Which share of N replaced by As brings the density of GaN (zinc blende) to 5.950 g/cm³? We accept results within 0.040 g/cm³. Each run is done with VASP at the PBEsol level. Runs are only possible at 0, 33.3, 66.7 and 100 %.

The first run, at 0 %, gives 6.118 g/cm³.

The opening run used one end of the settings. Its value is above what we want. Only the settings on one side can help now. With 66.7 %, the result is 5.630 g/cm³.

The last two runs suggest, by a straight line, a setting of about 23 %. The closest we can use is 33.3 %. It gives 5.936 g/cm³.

The result falls within the tolerance. The search is done, with three runs in total.

All runs from this page are collected here. They appear in the order they were made.

| share replaced (%) | density (g/cm³) |
|---|---|
| 0 | 6.118 |
| 66.7 | 5.630 |
| 33.3 | 5.936 |